Which of the crystals of space group Cmmm has the required density

The task is to find which of 9 crystals of space group Cmmm has a density of 5.378 g/cm³, within 0.100 g/cm³. The density is computed with PBE in VASP, one candidate at a time. For each candidate the mean atomic mass is known in advance. The values are as follows.

```
candidate  mean atomic mass (u)
SbSe5                        86
Al3B2N                       19
SnPb3S4                     109
ScBSbP3                      45
KZrF4                        34
Ti2H                         32
Be3Te2Se                     60
HoAuF4                       73
ScSbTe3                     110
```

Among crystals of space group Cmmm, a higher mean atomic mass has mostly gone with a higher density in earlier results, and this guides which candidate to try next. We start with HoAuF4. It gives 6.368 g/cm³. Too high. We move to a crystal with a lower mean atomic mass, namely ScBSbP3 (45 u), which gives 3.184 g/cm³. The last two results, joined by a straight line, indicate a mean atomic mass of about 64 u. The next candidate is therefore Be3Te2Se, whose mean atomic mass of 60 u is closest, and the calculation gives 5.407 g/cm³. This crystal falls within the tolerance of the target, so the search ends with it.